### Finding the thickness of a film with (10-10) faces that gives Mg2SnS3 (P-3m1) a chosen ionisation energy

For Mg2SnS3 (P-3m1), I searched for the thickness of a film with (10-10) faces that gives an ionisation energy of 3.99 eV within 0.08 eV, using calculations with PBEsol in the unnamed code. Only 6.6, 9.8, 13.1 and 16.4 Å could be used as settings in my runs.

I started at 9.8 Å and got 4.24 eV. Since the result was too high and a single run did not show the direction, I ran a second calculation at 6.6 Å, which gave 5.70 eV.

To correct the wrong direction of the last step, I ran 16.4 Å next and obtained 3.94 eV. The result is within the tolerance, which ended the search after three runs.